### Films that contain tellurium: search for a given ionisation energy

To find which of 8 films that contain tellurium reaches an ionisation energy of 4.354 eV within 0.060 eV, we ran r2SCAN+D4 calculations in VASP, one candidate at a time. The structures used here had been relaxed beforehand with PBEsol.

From earlier calculations we had the following values of band gap for the candidates.

| candidate | crystal structure | film | band gap (eV) |
|---|---|---|---|
| SrTe(110) | rock salt | 18.7 Å | 1.772 |
| BiSb3Te4Se2(010) | Cm | 4.2 Å | 1.538 |
| CdTe(10-10) | wurtzite | 15.9 Å | 1.645 |
| HgTe(110) | zinc blende | 13.8 Å | 0.521 |
| LiTeH(110) | Pmc2_1 | 3.7 Å | 3.670 |
| MgZnTe2(11-20) | R3m | 8.8 Å | 2.670 |
| Ag2Te(010) | P2_1/c | 4.4 Å | 0.502 |
| TeO2(101) | P4_32_12 | 8.1 Å | 2.659 |

We used a trend from earlier results for films that contain tellurium: those with a larger band gap mostly have a higher ionisation energy.

1. For BiSb3Te4Se2(010), the first candidate, the result was 4.988 eV.
2. The value was above the target. We moved to a smaller band gap and took HgTe(110) (0.521 eV), which gave 4.995 eV.
3. This went the wrong way for HgTe(110), contrary to the rule of thumb. Clearly the band gap did not account for everything, and the search continued. Since the result was too high, we chose Ag2Te(010), with a smaller band gap (0.502 eV). Its result was 4.355 eV.

This crystal met 4.354 eV, which ended the search after three runs.